**Finding the biaxial strain in the (001) plane that gives AlGaIn2N4 (I-4) a chosen mean nearest-neighbour distance**

At which biaxial strain in the (001) plane does the mean nearest-neighbour distance of AlGaIn2N4 (I-4) reach 1.9843 Å, within 0.0010 Å? Calculations with PBEsol in VASP answer this. The choice is limited to -1.5, 0, +1.5 and +3 %, since runs are possible only there.

A first run at 0 % yields 1.9709 Å. +1.5 % comes next and gives 1.9778 Å. It was chosen because the value so far is too low and stretching a crystal usually moves its atoms apart. Through the last two results, a straight line meets the target at about +2.9 %, so the next run is at +3 %. It gives 1.9847 Å. The result is within the tolerance, and no further run is needed.